Notes on strain along [100] under uniaxial stress and the target transverse strain of BaSrZr2O6 (Imm2)

Target: a transverse strain of -0.5 % for BaSrZr2O6 (Imm2), within 0.1 %. To get there, the strain along [100] under uniaxial stress is changed and each run is calculated in UPET with PET-MAD-S 1.6. We can set up runs at -2, -1, +1 and +2 % and at no other setting.

Starting at -1 %, the calculation gives 0.2 %.
Current value too high. As a crystal that is stretched in one direction usually shrinks across it, +2 % is the setting to try now. It gives -0.5 %.
Target reached, and the search ends after two runs.